We seek the share of C replaced by Si that brings the volume per atom of C (diamond) to 6.97 Å³, within 0.40 Å³, using Tersoff calculations in LAMMPS. The admissible settings are 0, 12.5, 50, 87.5 and 100 %, and no others.

The first run is at 87.5 % and gives 16.91 Å³. Since the value is too high and one run cannot show the direction, the next run is at 12.5 %. It gives 6.73 Å³. The target is 6.97 Å³, and this result is within the tolerance. Total: two runs. Interpolating between the runs gives about 14.3 % for exactly 6.97 Å³.